At which biaxial strain in the (001) plane does the density of W2MoSi6 (C222) come to 8.56 g/cm³, to within 0.01 g/cm³? Calculations with PBE in GPAW 26.7.0 are used to find out. Runs are limited to 0, +0.8, +1.6 and +2.4 %.

A first calculation at +2.4 % yields 8.29 g/cm³.

Given that the present value is too low and that stretching a crystal usually lowers its density, the appropriate next setting is +0.8 %. It gives 8.47 g/cm³.

A linear estimate from the last two points puts the target near 0.00 %. The run at 0 %, the closest available setting, gives 8.56 g/cm³.

This meets the target of 8.56 g/cm³ within the tolerance, and the search stops here.